# Formation energy across crystals that contain niobium: finding a match to the target

The search covers 11 crystals that contain niobium, looking for a formation energy of -0.3254 eV/atom within 0.0500 eV/atom, and each candidate is calculated individually with PET-OMat-S in UPET 0.3.1. The table below lists the mean nearest-neighbour distance for each candidate, taken from earlier calculations.

| candidate | structure | mean nearest-neighbour distance (Å) |
|---|---|---|
| TaNb2VN4 | Pmm2 | 2.1805 |
| Nb4W3 | R3m | 2.7665 |
| NbAsSe4 | Cmmm | 2.6002 |
| Nb2VN3 | Pmn2_1 | 2.1574 |
| Nb2W | P-3m1 | 2.8261 |
| Ta3Nb2VN6 | Pm | 2.1832 |
| Nb4Zn3Al6Si3 | Pmm2 | 2.6497 |
| NbMo2 | cubic Laves | 2.7886 |
| Nb4CrN5 | C2/m | 2.1291 |
| Nb3Si | Pm-3n | 2.6392 |
| Zr2NbMoC4 | R3m | 2.2667 |

Among crystals that contain niobium, earlier results indicate that a larger mean nearest-neighbour distance usually goes with a higher formation energy. That trend is used to guide the search. The first candidate is TaNb2VN4, and its formation energy comes out at -1.1492 eV/atom. As the result lies below the target, the search continues with Nb3Si, where the mean nearest-neighbour distance is larger at 2.6392 Å, and obtains -0.3517 eV/atom. That matches the target of -0.3254 eV/atom, and the search ends after two runs.